**Which of the crystals of space group Pm has the wanted mean nearest-neighbour distance**

The question is which of 13 crystals of space group Pm reaches a mean nearest-neighbour distance of 2.81 Å within 0.05 Å. Each candidate gets its own r2SCAN+rVV10 calculation in the unnamed plane-wave code. For each candidate the table gives the known mean atomic mass.

| candidate | mean atomic mass (u) |
|---|---|
| CrMoSO5 | 32.5 |
| Ge4Te2SeS | 82.1 |
| Ge3SnTe2Se2 | 93.7 |
| Pb4SO3 | 113.6 |
| AlGa2SbAs2 | 73.0 |
| GaIn3Se3S | 85.4 |
| Bi3SbTe3Se3 | 136.8 |
| CrTeO6 | 34.4 |
| Sn4Te2SeS | 105.1 |
| In4Ag3Sb | 113.1 |
| In2Bi2Te3S3 | 112.7 |
| Pb4Te2SeS | 149.4 |
| Co3Mo3Si2Ge2 | 66.6 |

For crystals of space group Pm, earlier results suggest that the mean nearest-neighbour distance is mostly larger when the mean atomic mass is higher. I pick the next candidate with this in mind.

1. Starting with Sn4Te2SeS, I obtain a mean nearest-neighbour distance of 2.75 Å.
2. The value falls short, so the next candidate is In4Ag3Sb, with the higher mean atomic mass of 113.1 u. I get 2.80 Å.

This is the crystal I was looking for.